This section looks for the strain along [0001] under uniaxial stress that gives MnCo (WC type) a density of 9.584 g/cm³, within 0.020 g/cm³. All runs use PBEsol in VASP. Calculations are available only at -3, -1.5, 0, +1.5 and +3 %.

The search starts at 0 %. The result is 9.448 g/cm³. A result that is too low calls for a change of setting. The change is chosen because stretching a crystal usually lowers its density. −1.5 % is taken next. It yields 9.522 g/cm³. A linear estimate from the last two runs puts the target near −2.8 %. The closest setting that can be used is −3 %. The run there gives 9.591 g/cm³. This value is close enough to the target. The search is complete.